The aim is to find, among 10 crystals of space group Cmmm, a crystal whose maximum zone-centre phonon frequency without LO shift is 535 cm⁻¹ within 20 cm⁻¹. We calculate one candidate after another, using SevenNet-0 in SevenNet.

The mean atomic mass needs no new calculation. The values for all candidates are these:

| candidate | mean atomic mass (u) |
|---|---|
| Fe5Ni3 | 56.91 |
| Co3PdSi8 | 42.32 |
| TaRuO4 | 57.67 |
| Ni2PtRu3 | 102.61 |
| ScNbO4 | 33.64 |
| ZrGeO4 | 37.98 |
| SiSn2CO8 | 33.79 |
| MnFeF4 | 31.13 |
| MgSn3 | 95.11 |
| GeSnTe2O2 | 79.76 |

Earlier results for crystals of space group Cmmm show that those with a higher mean atomic mass mostly have a lower maximum zone-centre phonon frequency without LO shift, and we use this to guide the choice.

Starting with MgSn3, we get 86 cm⁻¹. The result is below the target, so we pick a crystal with a lower mean atomic mass. GeSnTe2O2, at 79.76 u, gives 542 cm⁻¹. Its value matches the target of 535 cm⁻¹ within the tolerance, so this is the crystal the search was meant to find.